Target: a lattice parameter b of 3.77 Å for MgBr2 (CdI2 type), within 0.01 Å. Variable: share of Br replaced by Cl. Method: PBE+D3(BJ) in VASP 6.6.1. Only the following settings are available: 0, 25, 75 and 100 %.

A first calculation at 0 % yields 3.81 Å. A value that is too high at an end setting leaves one direction open. The search takes that direction. 25 % gives 3.77 Å. At 25 %, 3.77 Å. The target of 3.77 Å is reached.